**Looking through crystals that contain yttrium for a set band gap**

Here are 14 crystals that contain yttrium. We want one whose band gap comes to 0.738 eV, within 0.100 eV. Candidates are calculated one after another with TPSS in VASP 6.6.1. The crystal structures were relaxed beforehand with PBEsol. For every candidate, the mean atomic mass is already known:

| candidate | mean atomic mass (u) |
|---|---|
| Y2Al3Ga3N8 (Pm) | 36.25 |
| YCuO2 (R-3m) | 46.11 |
| Y3ScGaInN6 (Cm) | 48.35 |
| Ba2YBiO6 (P4/mmm) | 66.85 |
| CsYCdN2 (P-4m2) | 72.45 |
| Y2TaNbO8 (P2) | 48.30 |
| YVO4 (I4_1/amd) | 33.97 |
| Y2GaBSb4 (Pm) | 93.17 |
| YNi4B (P6/mmm) | 55.75 |
| YPO4 (P6_222) | 30.65 |
| Y3AlIn2N6 (P31m) | 50.62 |
| Lu2YAlO6 (I4/m) | 56.18 |
| Y2InPdSn4 (P4/mmm) | 109.24 |
| YCo2Ni2B (C222) | 55.83 |

Past calculations on crystals that contain yttrium point to a trend. A higher mean atomic mass mostly comes with a smaller band gap. This guides the choice of candidates.

First up is Y2InPdSn4, with a result of 0.000 eV. This is below the target. A candidate with a lower mean atomic mass should help, and Y2GaBSb4 has one, at 93.17 u. Its result is 0.000 eV. The result falls short. We turn to a crystal with a lower mean atomic mass: CsYCdN2, at 72.45 u. Its result is 0.376 eV. A straight line through the last two results puts the target at a mean atomic mass of about 52.50 u. Of the candidates left, Y3AlIn2N6 comes nearest, at 50.62 u. It gives 0.733 eV. The result falls within the tolerance. This is the crystal the search set out to find.